This section looks for one among 12 crystals that contain aluminium with an effective electron mass of 0.266 mₑ, within 0.020 mₑ. Candidates are calculated one at a time with revPBE+D3(BJ) in CP2K. All structures had first been relaxed with PBE.

Below, the band gap of each candidate is given. All values stem from earlier calculations.

```json
[
  {"candidate": "AlGa2BAs4", "structure": "Pm", "band gap (eV)": 0.5},
  {"candidate": "AlGaIn2Cd2O8", "structure": "C2/m", "band gap (eV)": 1.3},
  {"candidate": "Al2GaIn2P5", "structure": "R3m", "band gap (eV)": 1.0},
  {"candidate": "Al5As2P3", "structure": "R3m", "band gap (eV)": 1.5},
  {"candidate": "Al3As2PO12", "structure": "C2", "band gap (eV)": 4.2},
  {"candidate": "AlAsO4", "structure": "P3_121", "band gap (eV)": 4.0},
  {"candidate": "AlGaIn3N5", "structure": "Cm", "band gap (eV)": 0.4},
  {"candidate": "AlInCdO4", "structure": "Imma", "band gap (eV)": 1.5},
  {"candidate": "AlGa5N6", "structure": "Cm", "band gap (eV)": 2.1},
  {"candidate": "Al2GaN3", "structure": "P6_3mc", "band gap (eV)": 3.1},
  {"candidate": "AlCuS2", "structure": "I-42d", "band gap (eV)": 1.6},
  {"candidate": "AlGa2InO6", "structure": "Cm", "band gap (eV)": 2.1}
]
```

Among crystals that contain aluminium, the band gap and the effective electron mass mostly rise together. So a larger band gap points to a larger effective electron mass. This guides the next choice. The search starts with AlGaIn3N5. It gives 0.069 mₑ. The value is too low. So the search moves to a larger band gap. The next candidate is AlCuS2 (1.6 eV), which gives 0.209 mₑ. This falls short of the target. The next crystal, AlGa5N6, has a larger band gap of 2.1 eV. Its result is 0.190 mₑ. This is further from the target than before, although the rule of thumb said otherwise. The case of AlGa5N6 shows that the band gap is not all that counts. The search goes on. Next, Al2GaN3 was chosen for its larger band gap of 3.1 eV, since the previous value was too low. It yields 0.256 mₑ. That matches the target. No further crystal needs to be checked.